### In search of the right thickness of a film with (001) faces: the mean nearest-neighbour distance of WSi2 (I4/mmm)

At which thickness of a film with (001) faces does the mean nearest-neighbour distance of WSi2 (I4/mmm) reach 2.50 Å, within 0.01 Å? Calculations with MACE-MPA-0 in MACE 0.3.16 are used to answer this question. Calculations are available only at the following settings: 3.9, 7.8, 11.7 and 15.6 Å.

The search begins at 7.8 Å, where the result is 2.55 Å. Too high, then, though one run cannot tell which way to adjust. A second run at 11.7 Å produces 2.56 Å. The step took the value further from the target, so 3.9 Å, on the opposite side, is tried next. It returns 2.50 Å. The result falls within the tolerance, which concludes the search.